The task is to find, among 10 films that contain tungsten, one with a net spin moment per atom within 0.040 μB of 0.160 μB. Each candidate requires a separate r2SCAN calculation in the unnamed code. All calculations use structures previously relaxed with PBEsol.

The table lists the density of states near the Fermi level of each candidate as obtained in earlier calculations.

| candidate | crystal structure | film | DOS within 0.2 eV of the Fermi level (states/eV per atom) |
|---|---|---|---|
| MnCo2WP2(100) | Pmn2_1 | 7.1 Å | 0.691 |
| CrW2MoN4(010) | Cm | 7.1 Å | 0.403 |
| MnCo2Ni2Pt2W(110) | – | 8 Å, W at the surface | 0.716 |
| CoW(11-20) | WC type | 8.1 Å | 0.780 |
| Zr3TiW2C6(11-20) | – | 9 Å, Ti at the surface | 0.325 |
| VWO4(100) | Cmmm | 9.9 Å | 0.318 |
| VWMo3C5(010) | – | 14 Å, V at the surface | 0.226 |
| Mn2Ni5W3(110) | – | 9 Å, Mn at the surface | 0.695 |
| TaWMo3C5(010) | – | 14 Å, Ta at the surface | 0.215 |
| MnW(010) | Cmm2 | 8.5 Å | 0.842 |

For films that contain tungsten, earlier results indicate that the net spin moment per atom is mostly larger where the density of states near the Fermi level is higher. The search uses this as a guide.

1. The first run, on MnW(010), yields 0.991 μB.
2. The value is above the target, which calls for a lower density of states near the Fermi level. VWO4(100), at 0.318 states/eV per atom, gives 0.290 μB.
3. From a straight line through the two latest results, the density of states near the Fermi level sought is about 0.221 states/eV per atom, so VWMo3C5(010), whose density of states near the Fermi level of 0.226 states/eV per atom is nearest among those remaining, is calculated next. It gives 0.106 μB.

The search ends without a result. From the results so far and the rule that guided the search, the wanted crystal should have a density of states near the Fermi level between 0.226 states/eV per atom and 0.318 states/eV per atom. No untried candidate lies in this range. The closest result is that of VWMo3C5(010), 0.106 μB.